Calculations with PBEsol, run in VASP 6.6.1, are used here to find the biaxial strain in the (11-20) plane that brings the minimum direct gap of GaIn3O6 (R3) to 1.300 eV within 0.020 eV. The search is confined to -2.4, -1.2, 0, +1.2 and +2.4 %, as these are the only settings at which runs can be made.

The first run, at 0 %, gives 1.440 eV. The value is above the target. With a single point the direction is unclear, so the next run is at +2.4 %, giving 1.183 eV. By a linear estimate from the last two runs, the target lies near +1.3 %. The run at +1.2 %, the nearest setting available, gives 1.312 eV. That meets the target within the tolerance, so no further runs are needed.